## The search for a specified elastic constant C12 among crystals that contain indium

The task is to find, among 14 crystals that contain indium, a crystal whose elastic constant C12 is 100.47 GPa, with a tolerance of 6.00 GPa. Each candidate is calculated in turn using LDA in CP2K.

Each candidate's mean nearest-neighbour distance, known from earlier work of this kind, is given in the table that follows.

| candidate | mean nearest-neighbour distance (Å) |
|---|---|
| Ga2InAs2P (I-4m2) | 2.435 |
| AlGaIn2O6 (P-6m2) | 1.950 |
| InC (rock salt) | 2.368 |
| In2TeSe (P6_3mc) | 2.719 |
| InBSb2 (P-4m2) | 2.448 |
| In2SbAs (P-4m2) | 2.682 |
| ScGa2InO6 (P-3m1) | 1.967 |
| InSb (zinc blende) | 2.799 |
| AlInSbAs (P3m1) | 2.538 |
| InAgSe2 (P3m1) | 2.558 |
| Y2InN3 (P-3m1) | 2.371 |
| AlIn2Sb2N (I-4m2) | 2.432 |
| GaInSe2 (P-3m1) | 2.538 |
| InSe (R3m) | 2.629 |

Since earlier results for crystals that contain indium show the elastic constant C12 mostly to be lower when the mean nearest-neighbour distance is larger, the candidates are chosen with this in mind.

First, AlIn2Sb2N is calculated, giving 77.97 GPa.

The result is below the target. We therefore move to a smaller mean nearest-neighbour distance and take InC (2.368 Å), which gives 98.46 GPa.

That matches the target, 100.47 GPa, and the search ends here.